I looked for the biaxial strain in the (0001) plane at which the volume per atom of CaLi4CdGe2 (R-3m) reaches 18.10 Å³, within 0.04 Å³, by calculating it with SevenNet-0 in SevenNet. Only -2, -1, 0, +1 and +2 % can be used as settings.

I started at -2 %, which gives 17.60 Å³.
The value so far is too low. Since stretching a crystal usually gives it more volume, I moved to -1 %, which gave 17.73 Å³.
A straight line through the last two runs reaches the target at about +1.8 %. The nearest available setting is +2 %, which gives 18.35 Å³.
Drawing a straight line through the two most recent results puts the target at roughly +0.8 %. The nearest setting I can use is +1 %. It gives 18.10 Å³.
The value is within the tolerance, so the search was complete after four runs.